Out of 12 crystals of two elements, we wanted the one whose density is 9.79 g/cm³, give or take 0.50 g/cm³. Each candidate was calculated in turn with r2SCAN, using VASP 6.6.1.

For each candidate, the mean atomic mass is already known, as listed below.

| candidate | structure | mean atomic mass (u) |
|---|---|---|
| ScIr3 | Cu3Au type | 155.40 |
| PtRu3 | Pmm2 | 124.57 |
| TaPd | CsCl type | 143.69 |
| Ag2Bi | P6/mmm | 141.57 |
| CuAg3 | P6_3/mmc | 96.79 |
| Bi2O3 | Pccn | 93.19 |
| SrPt2 | cubic Laves | 159.26 |
| LuGa3 | Cu3Au type | 96.03 |
| VGa | Cmcm | 60.33 |
| Sc5Sn3 | P6_3/mcm | 72.61 |
| KB6 | Pm-3m | 14.85 |
| Pt3Ru | Cu3Au type | 171.58 |

For crystals of two elements, earlier results suggest a trend: the mean atomic mass and the density tend to rise together, so those with a higher mean atomic mass mostly have a higher density. This guides which one to pick. The search begins with SrPt2. Its density is 13.23 g/cm³. This is more than the target, which points toward a lower mean atomic mass. PtRu3, with 124.57 u, gives 14.84 g/cm³. Against expectation, the result for PtRu3 is further from the target. The mean atomic mass is evidently not the whole story, so the search continues. With the result too high, the search moves to Sc5Sn3, whose mean atomic mass of 72.61 u is lower, and obtains 5.14 g/cm³. Drawing a straight line through the last two points, the target should lie near a mean atomic mass of 97.52 u. The closest remaining candidate is CuAg3 at 96.79 u, which gives 10.07 g/cm³. This is close enough to the target of 9.79 g/cm³, so the search ends here, after four runs.